Picking a crystal by its band gap from crystals that contain germanium

Here the search runs over crystals, not settings: 12 crystals that contain germanium, each calculated in turn with WC in ABINIT, until one has a band gap of 2.8 eV within 0.1 eV.

Earlier calculations give the mean nearest-neighbour distance of each candidate:

```
candidate                  mean nearest-neighbour distance (Å)
GeSn (zinc blende)                                       2.650
Si5Ge (I-4m2)                                            2.361
Si5Ge (P3m1)                                             2.357
GeS (rock salt)                                          2.674
GeTe (rock salt)                                         2.959
SiGe (zinc blende)                                       2.399
TaGe (zinc blende)                                       2.506
SiGeO4 (Cmmm)                                            1.807
GePb (zinc blende)                                       2.742
GeO2 (Fd-3m)                                             1.720
TiGeO4 (F-43m)                                           1.748
RbGeI3 (cubic perovskite)                                3.175
```

Among crystals that contain germanium, a larger mean nearest-neighbour distance mostly goes with a smaller band gap, according to earlier results. This helps us choose.

The first candidate is Si5Ge (P3m1), with a band gap of 0.4 eV. Too low. We pick a crystal with a smaller mean nearest-neighbour distance, GeO2 (1.720 Å), and get 2.8 eV. This is the crystal we were looking for.